# A screen of crystals that contain gallium by Debye temperature

The runs below search 8 crystals that contain gallium for one whose Debye temperature is 182.36 K, allowing 10.00 K either way. Each run covers one candidate and uses LDA in VASP.

The following table shows the mean atomic mass of all candidates, known in advance.

| candidate | structure | mean atomic mass (u) |
|---|---|---|
| Al2GaIn3N6 | P31m | 46.0 |
| GaAs | zinc blende | 72.3 |
| GaBi | zinc blende | 139.4 |
| GaIn2P3 | I-4m2 | 65.4 |
| GaP | zinc blende | 50.3 |
| GaB2SbAs2 | P3m1 | 60.5 |
| GaSb | zinc blende | 95.7 |
| GaN | zinc blende | 41.9 |

Among crystals that contain gallium, earlier results suggest that the Debye temperature mostly falls as the mean atomic mass rises. The search uses this to choose the next candidate.

GaIn2P3 is calculated first, with a result of 334.66 K.

Too high, so the next choice is GaAs, whose mean atomic mass is higher (72.3 u). The result is 341.48 K.

The result for GaAs moved away from the target, against the rule of thumb. So the mean atomic mass is not all that counts, and the search continues. To bring the result down, the search picks a crystal with a higher mean atomic mass: GaSb (95.7 u). It gives 264.03 K.

The last result is too high, so a crystal with a higher mean atomic mass is next: GaBi, whose mean atomic mass is 139.4 u. It gives 184.32 K.

This is the crystal that was looked for, found after four runs.